## A worked search: the Debye temperature of crystals with the half-Heusler structure

In this example we had 9 crystals with the half-Heusler structure and wanted to find one with a Debye temperature of 354 K, within 5 K. We calculated the Debye temperature with PET-OMat-S+D3(BJ) in UPET, one candidate at a time.

We began by looking up the mean nearest-neighbour distance of each candidate, which earlier calculations had already provided. These values are collected here.

| candidate | mean nearest-neighbour distance (Å) |
|---|---|
| TiPdGe | 2.55 |
| VRuSb | 2.59 |
| LiInC | 2.32 |
| HfNiSi | 2.47 |
| ZrPtGe | 2.66 |
| TaRuSb | 2.66 |
| LiTlC | 2.39 |
| NbRuSb | 2.66 |
| TiPtSi | 2.52 |

Our choice was guided by earlier results for crystals with the half-Heusler structure. In those, a larger mean nearest-neighbour distance had mostly come with a lower Debye temperature.

Our first calculation was for VRuSb, which gave 290 K. This was too low, so next we chose a crystal with a smaller mean nearest-neighbour distance: HfNiSi, whose mean nearest-neighbour distance is 2.47 Å. It gave 426 K. Using a linear estimate from the last two results, we expected the target at a mean nearest-neighbour distance of about 2.53 Å. Among the remaining candidates, TiPtSi was nearest, at 2.52 Å. It gave 373 K. The last two results defined a straight line, which met the target at a mean nearest-neighbour distance of about 2.54 Å. We chose TiPdGe (2.55 Å) as the closest match and obtained 356 K. Its result fell within the tolerance of the target, and we ended the search after four runs.